On the pressure required for a target density in HgSe (zinc blende)

For HgSe (zinc blende), the pressure is sought at which the density comes to 8.34 g/cm³, with a tolerance of 0.05 g/cm³. Each run uses r2SCAN as implemented in GPAW 26.7.0. The available runs are restricted to the settings 0, 2, 4, 6 and 8 GPa.

The initial run is made at 0 GPa and gives 7.80 g/cm³. The last value was too low. Because pressure raises the density, the search continued at 2 GPa, where the value is 8.09 g/cm³.

A linear estimate from the last two runs places the target near 3.7 GPa. The closest setting available, 4 GPa, yields 8.35 g/cm³. The value is within the tolerance of the target, so the search stops here, after three runs in total.